The question here is at which pressure the volume per atom of GaCu3N (Pm-3m) reaches 12.03 Å³, within 0.04 Å³. It is answered with PET-OMAD-S calculations in UPET. Calculations for this entry are available only at 0, 2.5, 5, 7.5 and 10 GPa.

Starting at 7.5 GPa, the calculation gives 11.42 Å³. The value so far is too low, and since pressure lowers the volume per atom, the next setting to try is 2.5 GPa, which gives 11.80 Å³. By a linear estimate from the last two runs, the target should lie near -0.5 GPa. Using the closest available setting, 0 GPa, gives 12.03 Å³. This meets the target of 12.03 Å³ within the tolerance, and the search is complete.